Candidates: 9 crystals of space group Cc. Wanted: a Young's modulus of 197.46 GPa, allowing 6.00 GPa. Each is calculated in turn with PET-MAD-S 1.6+D3(BJ) in UPET 0.3.1.

Previously calculated volume per atom per candidate:

```
candidate    volume per atom (Å³)
MgAg2GeTeS3                  23.7
Hg4Se3S                      26.7
ZnCdSb3I                     30.7
TaNbP2                       15.6
Al3As2P                      21.8
GaInSb2                      31.4
YGaInN3                      14.5
YAlGaN3                      12.7
AlAuSeS                      22.3
```

For crystals of space group Cc, a larger volume per atom has mostly gone with a lower Young's modulus in earlier results. This guides the choice here. For GaInSb2, taken first, the calculated Young's modulus is 62.30 GPa. Since the last result is too low, tried Al3As2P (a smaller volume per atom, 21.8 Å³) and got 107.43 GPa. That is below the target. Moved to a smaller volume per atom with YGaInN3, at 14.5 Å³. Result: 141.92 GPa. Going to a smaller volume per atom because the value is too low: YAlGaN3, volume per atom 12.7 Å³, result 197.34 GPa. This is the crystal sought (target 197.46 GPa). Search stopped after four runs.